Candidates from 12 films with (11-20) faces are calculated one by one with PBE in Quantum ESPRESSO until one has an ionisation energy of 5.161 eV within 0.060 eV.

Values of band gap for all candidates, taken from earlier calculations, are as follows.

| candidate | crystal structure | film | band gap (eV) |
|---|---|---|---|
| Al5Ga2N7(11-20) | – | 11 Å, Ga at the surface | 2.580 |
| HgGeAsN(11-20) | P3m1 | 7.7 Å | 0.937 |
| Al2In2P3N(11-20) | – | 8 Å, N at the surface | 0.811 |
| ScGaN2(11-20) | P3m1 | 6.7 Å | 1.932 |
| GeSn4Te4Se(11-20) | R3m | 4.4 Å | 0.806 |
| ZnGeN2(11-20) | R3m | 9.7 Å | 0.299 |
| Mg2Sn2SbAs3(11-20) | – | 9 Å, Sb at the surface | 0.434 |
| ZnS(11-20) | R3m | 3.8 Å | 2.963 |
| GeSn3C2(11-20) | P3m1 | 3.8 Å | 0.617 |
| Ga2In3As3P2(11-20) | R3m | 4.2 Å | 1.687 |
| GaAlN2(11-20) | – | 8 Å, Ga at the surface | 2.054 |
| MgZnCdTe3(11-20) | P3m1 | 9.1 Å | 1.770 |

Earlier results for films with (11-20) faces show that those with a larger band gap mostly have a higher ionisation energy, which guides the choice.

The search begins with GeSn3C2(11-20), with an ionisation energy of 4.751 eV.

A larger band gap should raise the result, so Ga2In3As3P2(11-20) (1.687 eV) is calculated next, giving 5.316 eV.

This is too high, so a crystal with a smaller band gap follows: Al2In2P3N(11-20) (0.811 eV), which gives 5.120 eV.

This crystal matches the target of 5.161 eV within tolerance and is the one sought, found after three runs.